At which biaxial strain in the (001) plane does the volume per atom of Sr2RuSnO6 (I4/m) reach 13.8 Å³, within 0.1 Å³? Calculations with MACE-MPA-0 in MACE 0.3.16 answer this question. Calculations can only be run at 0, +1.2, +2.4 and +3.6 %.

Starting at 0 %, the calculation yields 13.2 Å³.

So far the value is too low. Since stretching a crystal usually gives it more volume, the next setting lies on the side that corrects this, and +2.4 % gives 13.6 Å³.

From a linear estimate through the last two runs, the target lies at about +3.6 %. The closest setting, +3.6 %, gives 13.8 Å³.

The target of 13.8 Å³ is met within the tolerance, and no further runs are needed.

For reference, the complete set of runs is tabulated here in chronological order.

```
strain (%)	volume per atom (Å³)
0	13.2
2.4	13.6
3.6	13.8
```